The task for Pd (fcc) is to find the biaxial strain in the (110) plane that brings its density to 11.943 g/cm³, within 0.010 g/cm³, using r2SCAN calculations in VASP. We can run at -3, -2, -1 and 0 %, with nothing in between.

First run at 0 %: 11.794 g/cm³. Result too low at this point. It is known that stretching a crystal usually lowers its density. Following that, -2 % was tried and gave 11.944 g/cm³. That is within tolerance, so the search stops here. By interpolation, the setting for exactly 11.943 g/cm³ is about -1.99 %.